A screen of sheets that contain gallium by minimum direct gap

We looked for a crystal among 12 sheets that contain gallium whose minimum direct gap is 1.41 eV, with a tolerance of 0.05 eV. Each candidate was calculated in turn with rev-vdW-DF2 in VASP 6.6.1. Here are the mean nearest-neighbour distances of all the candidates, as found in earlier calculations.

| candidate | form | mean nearest-neighbour distance (Å) |
|---|---|---|
| Ga2SeS | 4 layers | 2.417 |
| Ga3InSe4 | 2 layers | 2.500 |
| Ga3In3Se4S2 | single layer | 2.495 |
| GaInTeSe | 2 layers | 2.613 |
| GaInS2 | 2 layers | 2.450 |
| AlGaO3 | single layer | 1.831 |
| Ga2TeS | single layer | 2.485 |
| Ga4Se3S | single layer | 2.429 |
| GaSb3Te2SeS3 | single layer | 2.670 |
| GaSBr | single layer | 2.464 |
| GaSe | parallel, Se over Se | 2.467 |
| GaS | turned 180°, S over a hollow | 2.348 |

To pick candidates, we used a trend from earlier results for sheets that contain gallium. There, a larger mean nearest-neighbour distance mostly comes with a smaller minimum direct gap. The first candidate is Ga4Se3S, and its minimum direct gap comes out as 2.12 eV. This is higher than we want, so we went to GaSb3Te2SeS3, whose mean nearest-neighbour distance of 2.670 Å is larger. We get 0.58 eV. From a straight line through the last two results, the target lies at a mean nearest-neighbour distance of about 2.540 Å. The nearest candidate left is Ga3InSe4, with 2.500 Å, giving 1.22 eV. The linear estimate from the last two results is a mean nearest-neighbour distance of about 2.450 Å. We chose GaInS2, the nearest of those left at 2.450 Å, and got 1.40 eV. So this is the crystal we were looking for.